The aim was to find which of 13 sheets that contain vanadium had a net spin moment per atom of 0.172 μB, within 0.010 μB. The net spin moment per atom was calculated for one candidate at a time with PBE in VASP.

Each candidate's density of states near the Fermi level, known from previous calculations, is shown in the table below.

| candidate | DOS within 0.2 eV of the Fermi level (states/eV per atom) |
|---|---|
| ZrVS4 | 0.53 |
| ZrTiV2S8 | 0.50 |
| VMoSe4 | 0.49 |
| VWTeSe3 | 0.44 |
| VSnSe2S2 | 0.51 |
| Zr2VSe6 | 0.56 |
| V2WS6 | 0.51 |
| VSnSe3S | 0.46 |
| VO2 | 0.50 |
| VSn2S6 | 0.35 |
| VWSe2S2 | 0.35 |
| VSiSnC | 0.79 |
| VBiTe3 | 0.54 |

Earlier results for sheets that contain vanadium showed that those with a higher density of states near the Fermi level mostly had a larger net spin moment per atom. This guided the choice of candidates. The first candidate was VWSe2S2, with a net spin moment per atom of 0.011 μB. The value was below the target. A higher density of states near the Fermi level was needed, and VSnSe3S, at 0.46 states/eV per atom, gave 0.133 μB. Being too low, the result pointed to a higher density of states near the Fermi level. ZrTiV2S8 (0.50 states/eV per atom) was calculated next and gave 0.173 μB. The crystal sought had been found, after three runs.